At which biaxial strain in the (001) plane does Ta5NbN3 (Cm) attain a density of 14.4 g/cm³, within 0.1 g/cm³? The question was addressed by a series of PBE calculations in VASP. Only the settings -1, 0, +1 and +2 % can be used for the runs.

An initial calculation at 0 % resulted in 14.2 g/cm³.

As the result is too low and stretching a crystal usually lowers its density, the search was moved accordingly. With -1 %, 14.4 g/cm³ was obtained. The required value of 14.4 g/cm³ is reproduced within the tolerance. No further settings were tried.